**Finding the biaxial strain in the (110) plane at which NiO (rock salt) reaches the wanted volume per atom**

I search for the biaxial strain in the (110) plane that gives NiO (rock salt) a volume per atom of 9.234 Å³, within 0.010 Å³. The runs use PBE in GPAW. Keep in mind that the setup allows -1.6, -0.8, 0, +0.8 and +1.6 % and nothing else.

At +1.6 %, the first run comes out at 9.490 Å³. So far the value comes out too high. I choose +0.8 % next because stretching a crystal usually gives it more volume, and it gives 9.423 Å³. Going by a straight line through the last two points, the target lies at about -1.46 %. So I take -1.6 %, the nearest setting, which gives 9.232 Å³. That result is close enough to 9.234 Å³, and the search ends after three runs.